## Finding the biaxial strain in the plane normal to [001] at which InSb (zinc blende) reaches a target pressure

The question addressed here is which biaxial strain in the plane normal to [001] brings the pressure of InSb (zinc blende) to -1.1 GPa, to within 0.1 GPa, and it is answered by a series of LDA calculations with the unnamed plane-wave code. Runs are available at -3, -2.5, -2, -1.5, -1, -0.5, +0.5, +2, +2.5 and +3 % and at no other setting.

At -1.5 %, the starting point of the search, the result is 0.7 GPa. As the current result is too high and stretching a crystal lowers the pressure in it, the search continues on the side this indicates, with +2.5 %. That run gives -0.9 GPa.

A straight line through the last two runs reaches the target at about +3.00 %. The nearest available setting is +3 %, and there the calculation gives -1.1 GPa. Since this falls inside the tolerance, the search ends, after three runs in total.

The complete sequence of runs, from the first to the last, is given in the following table.

| strain (%) | pressure (GPa) |
|---|---|
| -1.5 | 0.7 |
| 2.5 | -0.9 |
| 3 | -1.1 |